Screening crystals of space group Imm2 for a target bulk modulus

This search looks for a crystal with a bulk modulus of 52 GPa, within 1 GPa, among 10 crystals of space group Imm2. The bulk modulus is calculated with PBE in CP2K 2026.2, one candidate at a time.

The following table lists the volume per atom of each candidate. These values come from earlier calculations.

```
candidate   volume per atom (Å³)
Al3AsP2                   21.778
In3As2P                   28.806
SiGeSn2                   29.205
Ga3SbAs2                  26.011
GaIn2Sb2As                32.198
Al3SbAs2                  25.751
SiGe9                     23.632
Ge3Sn3Pb4                 35.291
In3SbAs2                  32.121
Ga2InSbP2                 25.639
```

For crystals of space group Imm2, earlier results show a trend. Where the volume per atom is larger, the bulk modulus is mostly lower. The choice of candidates follows this trend.

Al3AsP2 is calculated first. It gives 77 GPa. The value is too high. SiGeSn2 is calculated next, because its volume per atom of 29.205 Å³ is larger. The result is 48 GPa. The linear estimate through the last two points is a volume per atom of about 28.181 Å³. No remaining candidate matches it exactly. In3As2P is nearest, at 28.806 Å³, and gives 52 GPa. The target of 52 GPa is met by this crystal. The search stops after three runs.